# Adjustment of the Fermi velocity of CrAgTeSe (R3m) by biaxial strain in the (0001) plane

The following runs, performed with optB88-vdW in VASP 6.6.1, seek the biaxial strain in the (0001) plane that brings the Fermi velocity of CrAgTeSe (R3m) to 3.123 ×10⁵ m/s, with a tolerance of 0.020 ×10⁵ m/s. Calculations are available only at the following settings: -3, -1.5, 0, +1.5 and +3 %.

Starting at 0 %, the value obtained is 3.417 ×10⁵ m/s. Being too high, this value calls for a second run, since the direction cannot be inferred from one point. At -3 % the result is 3.548 ×10⁵ m/s. The change went the wrong way. The setting is therefore moved to the other side, to +3 %, where the result is 3.110 ×10⁵ m/s. This lies within the tolerance around the target of 3.123 ×10⁵ m/s, and the search ends after three runs. By interpolation between the results, the setting for exactly 3.123 ×10⁵ m/s is estimated at about +2.87 %.

Each of the preceding runs appears below, listed in the order of calculation.

| strain (%) | mean Fermi velocity (×10⁵ m/s) |
|---|---|
| 0 | 3.417 |
| -3 | 3.548 |
| 3 | 3.110 |